The aim is to find the biaxial strain in the (0001) plane for which Li8HfO6 (R-3) has a minimum direct gap of 8.79 eV, with a tolerance of 0.02 eV. Each run is a calculation with GLLB-SC in GPAW 26.7.0. The structures used here are not relaxed with the same method. They were relaxed earlier with PBEsol. Keep in mind that runs exist for -1.5, 0, +1.5 and +3 % only.

The first run, at 0 %, gives 9.02 eV. Too high. Since one point says nothing about the direction, we make a second run at +1.5 %, which gives 8.88 eV. From a linear estimate based on the last two runs, the target should lie at about +2.5 %. Running at +3 %, the closest available setting, gives 8.78 eV. That is close enough to the target of 8.79 eV, and the search ends after three runs.